Target for Ga2O3 (R-3c): minimum direct gap of 2.663 eV, tolerance 0.010 eV. The setting varied is strain along [0001] under uniaxial stress. Calculations use PBE in Quantum ESPRESSO. The grid of settings is fixed at -1.2, 0, +1.2 and +2.4 %, so every run has to use one of these.

Starting at 0 %: 2.615 eV. The value falls short of the target. A probe at -1.2 % returns 2.668 eV. Close enough to the target of 2.663 eV. Search finished.